The goal is the pressure at which Ba2MgB6O12 (R-3) has a mean nearest-neighbour distance of 1.5235 Å, to within 0.0005 Å. Runs use MACE-MPA-0 in MACE. Only the settings 0, 1.5, 3 and 4.5 GPa are available for runs.

Starting at 0 GPa, the result is 1.5327 Å. Pressure usually brings the atoms closer together. With the value so far too high, the search continues at 3 GPa, which yields 1.5266 Å. The last two runs, joined by a straight line, point to about 4.5 GPa. The closest setting we can use is 4.5 GPa, giving 1.5235 Å. That is close enough to the target of 1.5235 Å, and no further runs are needed.

The runs discussed on this page are summarised in the table below, in the order they were made.

| pressure (GPa) | mean nearest-neighbour distance (Å) |
|---|---|
| 0 | 1.5327 |
| 3 | 1.5266 |
| 4.5 | 1.5235 |